This brief searches 11 crystals that contain lead for a transverse speed of sound of 1.224 km/s within 0.060 km/s. Candidates are calculated one by one with PBEsol in VASP 6.6.1.

Each candidate's mean atomic mass is known in advance:

```
candidate                   mean atomic mass (u)
PtPb (NiAs type)                           201.1
Si5PbN8 (R-3m)                              32.8
Pb2SeSO6 (Pm)                               62.1
YCu2Pb (Heusler)                           105.8
PbSb2O6 (P-31m)                             60.7
CuPbO2 (P4/mmm)                             75.7
Mg8Ge3Pb (Pm-3m)                            51.6
Mg8GePb3 (Pm-3m)                            74.1
CsPbCl3 (cubic perovskite)                  89.3
SrPb (P4/mmm)                              147.4
NaPb3 (Cu3Au type)                         161.1
```

For crystals that contain lead, earlier data link a higher mean atomic mass to a lower transverse speed of sound in most cases, and this steers the selection.

1. A first calculation, for Mg8Ge3Pb, gives 3.138 km/s.
2. As the value is above the target, SrPb is chosen next for its higher mean atomic mass of 147.4 u. It yields 1.653 km/s.
3. By a linear estimate, the target corresponds to a mean atomic mass of about 175.1 u. Of the remaining candidates, NaPb3 is closest at 161.1 u. Its result is 1.193 km/s.

The search ends with this crystal, which meets the target after three runs.